I am looking for a crystal among 9 crystals of space group P-42m whose band gap is 1.195 eV, give or take 0.100 eV. Each candidate is calculated separately with r2SCANh in VASP. All structures used here had already been relaxed with PBEsol.

Known values of the mean atomic mass for all candidates:

```
candidate     mean atomic mass (u)
ZrHf2TiO8                    52.01
AlGa2BN4                     29.16
ZnCdCu4Sn2S8                 57.87
MgCdCu4Sn2S8                 55.30
ScGaB2N4                     24.04
ScAl2GaN4                    28.08
CaCdCu4Sn2S8                 56.29
Li2VCuS4                     32.08
ScAl2InN4                    33.72
```

Earlier results for crystals of space group P-42m show that those with a higher mean atomic mass mostly have a smaller band gap. This relation guides the choice among the candidates.

I began with ScAl2GaN4. Its band gap comes out as 4.257 eV.

Above the target, so next comes CaCdCu4Sn2S8, whose mean atomic mass is higher at 56.29 u. It gives 1.198 eV.

The result meets the target value 1.195 eV, so this is the crystal I was looking for.